Searching crystals of space group Pmmm for a target bulk modulus

Among 14 crystals of space group Pmmm, we look for one with a bulk modulus of 323 GPa within 10 GPa, calculating the bulk modulus with PBEsol in the unnamed plane-wave code for one candidate at a time. Previous calculations already determine the volume per atom for every candidate, which the table summarises.

| candidate | volume per atom (Å³) |
|---|---|
| Ti3MoN4 | 9.416 |
| NiCu2Pd3Sn2 | 14.550 |
| NaAgCl2 | 21.019 |
| TiPdSi2 | 13.833 |
| Sc3AlN4 | 10.513 |
| Al5Ru | 14.918 |
| Sc3InN4 | 11.511 |
| Al4CoNi2Ir | 12.083 |
| BaSrTiNbO6 | 12.714 |
| PtIrWMo | 14.779 |
| Sc3GaN4 | 10.764 |
| AlCuPd2 | 13.479 |
| Cs2Pb2I3Br3 | 44.676 |
| ZrHf3N4 | 11.505 |

Earlier results establish a rule that holds for crystals of space group Pmmm: as the volume per atom rises, the bulk modulus mostly falls. This rule steers the search.

For the first candidate, Sc3AlN4, the calculation yields 220 GPa. We continue with Ti3MoN4, whose volume per atom is smaller at 9.416 Å³, because the last result is too low. This yields 318 GPa. The result for Ti3MoN4, 318 GPa, satisfies the target of 323 GPa, so the search stops after two runs.